For FeSi (P2_13), the pressure is varied until the density is 6.488 g/cm³ within 0.020 g/cm³. All runs use PBE in GPAW. Calculations can be run at 0, 4, 8, 12 and 16 GPa only.

A first run at 12 GPa yields 6.581 g/cm³. So far the result is too high, and because pressure raises the density, the search moves to 4 GPa: 6.378 g/cm³.

The last two runs, joined by a straight line, put the target at about 8.3 GPa. The run at 8 GPa, nearest available, gives 6.482 g/cm³. That is close enough to the target, so the search stops here.